For TiSi (Cmmm), where does the surface energy hit 1.406 J/m², to within 0.003 J/m², as we vary the thickness of a film with (010) faces? We find out with PBEsol in VASP 6.6.1. We're limited here, because the only settings available for a run are 4.1, 6.2, 8.3 and 10.3 Å.

The first run is at 8.3 Å, and it comes out at 1.397 J/m². That is too low, and from a single run we can't tell which way to move, so the second run goes at 4.1 Å. It gives 1.268 J/m². Wrong direction, so we turn around and try 10.3 Å, which gives 1.405 J/m². That meets the target. At 10.3 Å we have 1.405 J/m², and it took three runs to get there.

Below, the runs we just went through are gathered into a single table, kept in the order they were done.

```json
[
  {"thickness (Å)": 8.3, "surface energy (J/m²)": 1.397},
  {"thickness (Å)": 4.1, "surface energy (J/m²)": 1.268},
  {"thickness (Å)": 10.3, "surface energy (J/m²)": 1.405}
]
```